**Crystals of space group Pm: selection by minimum direct gap**

One of 12 crystals of space group Pm is to be found whose minimum direct gap is 3.04 eV, to within 0.10 eV. r2SCAN calculations in VASP treat one candidate at a time. Before these calculations, each structure was relaxed with PBE. For all candidates, the mean atomic mass is already available:

| candidate | mean atomic mass (u) |
|---|---|
| Al2AsP | 39.96 |
| ScAl2GaN4 | 28.08 |
| AlGa2InAs4 | 72.62 |
| Mg3Zn5S8 | 41.02 |
| TaNbSb2O10 | 48.38 |
| Y4Sc2InBN8 | 42.70 |
| Zn2Al2GaInO8 | 35.52 |
| Ba2SrTi3O9 | 43.32 |
| Sc2AlGaIn2N6 | 41.69 |
| GeSn2N4 | 52.30 |
| Mg3Zn5Te8 | 88.79 |
| Li6MoSiO8 | 18.35 |

Earlier results for crystals of space group Pm show that those with a higher mean atomic mass mostly have a smaller minimum direct gap. This guides the choice. For GeSn2N4, the first candidate, the minimum direct gap is 0.70 eV. Too low, so next a crystal with a lower mean atomic mass: Li6MoSiO8, at 18.35 u. It gives 3.00 eV. This matches the target of 3.04 eV, so this crystal is the one sought. The search ends after two runs.